# Si3Ge3N8 (C2): matching a target volume per atom through the share of Si replaced by Sn

Our goal was a volume per atom of 12.934 Å³, within 0.200 Å³, for Si3Ge3N8 (C2). The question was which share of Si replaced by Sn gave this, and we found out by calculation with MACE-MPA-0 in MACE. We restricted ourselves to 0, 33.3, 66.7 and 100 %, because no calculations could be carried out at any other setting.

Our first run was at 66.7 %. It gave 12.585 Å³.

The value was below the target, but a single run did not show the direction to move in. We tried 100 % next and got 13.485 Å³.

The search ended without a setting that worked. The target of 12.934 Å³ lay between the results for 66.7 % and 100 %, which were neighbours among the available settings, but neither result was within the tolerance. The closer one was 66.7 %, with 12.585 Å³. A straight line between the two results reached the target at about 80 %.